# Finding the biaxial strain in the (001) plane that gives Co3Ni2IrRu2 (Pmmm) a chosen volume per atom

The aim is to find the biaxial strain in the (001) plane giving Co3Ni2IrRu2 (Pmmm) a volume per atom of 11.93 Å³, accurate to 0.02 Å³. Each run is a PET-OMat-S calculation in UPET. The runs are restricted to -1.5, -0.75, 0, +0.75 and +1.5 %. No other settings can be used.

At -0.75 %, the first value obtained is 12.02 Å³. The value so far is too high. Since stretching a crystal usually gives it more volume, the next run moves to -1.5 %, which gives 11.92 Å³. That is within the tolerance, and the search is complete. If we interpolate between the runs, exactly 11.93 Å³ corresponds to about -1.425 %.